Calculations with PET-MAD-S 1.6, run in UPET 0.3.1, are used here to find which of 10 crystals of space group I4mm has a transverse speed of sound of 2.61 km/s, within a tolerance of 0.09 km/s, testing one candidate at a time.

The table below gives the volume per atom for each candidate, taken from earlier calculations.

| candidate | volume per atom (Å³) |
|---|---|
| Ti2Al2RhIrRu2 | 14.1 |
| AlGaInSb3 | 26.9 |
| BaRh2AsP | 20.7 |
| Ti3W2MoSi3 | 15.0 |
| Na4Ag4Te2SeS | 23.2 |
| AlGaInP3 | 19.4 |
| VSiGe | 13.3 |
| AlGaInN3 | 10.9 |
| ScInBiN3 | 13.7 |
| Zn2InCd3Pt2 | 17.6 |

Earlier results for crystals of space group I4mm show that those with a larger volume per atom mostly have a lower transverse speed of sound. This trend guides the choice among the candidates.

1. The first candidate is Ti2Al2RhIrRu2, whose transverse speed of sound comes out at 3.38 km/s.
2. To bring the value down toward the target, we take Zn2InCd3Pt2, with a larger volume per atom of 17.6 Å³. Its result is 1.37 km/s.
3. A linear estimate from the two latest results suggests a volume per atom of roughly 15.4 Å³. Among those not yet tried, Ti3W2MoSi3 is nearest, with 15.0 Å³. Its result is 2.85 km/s.

After three runs, the search comes up empty. The results point to a volume per atom somewhere between 15.0 Å³ and 17.6 Å³ for the wanted crystal, but no remaining candidate has one there. The nearest was Ti3W2MoSi3, at 2.85 km/s.